This part asks at which pressure the minimum direct gap of ZnS (zinc blende) comes to 2.96 eV, with a tolerance of 0.02 eV. To answer this, calculations were run with r2SCAN in GPAW 26.7.0. Calculations can only be carried out at the following settings: 0, 2, 4 and 6 GPa.

At 0 GPa, the first calculation gives 2.73 eV. Since the first result was too low and it came from the setting at the very end of the range, the search had to move in the only direction left. This led to 4 GPa, which gave 2.95 eV. This result is close enough to the target of 2.96 eV, and the search stops after two runs.